**Pressure needed for a given maximum zone-centre phonon frequency without LO shift in AlCo (CsCl type)**

We search for the pressure that brings the maximum zone-centre phonon frequency without LO shift of AlCo (CsCl type) to 398.77 cm⁻¹. The tolerance is 3.00 cm⁻¹. All runs use LDA in GPAW. Runs are possible only at 0, 5, 10, 15 and 20 GPa.

At 15 GPa, the first run yields 386.74 cm⁻¹. The value is too low. With one point the direction is unclear. At 5 GPa, the second run gives 361.05 cm⁻¹. By a linear estimate, the target lies at about 19.7 GPa. The next run is at 20 GPa, the nearest available setting. It yields 398.37 cm⁻¹. The tolerance is met, so the search ends. It took three runs in total.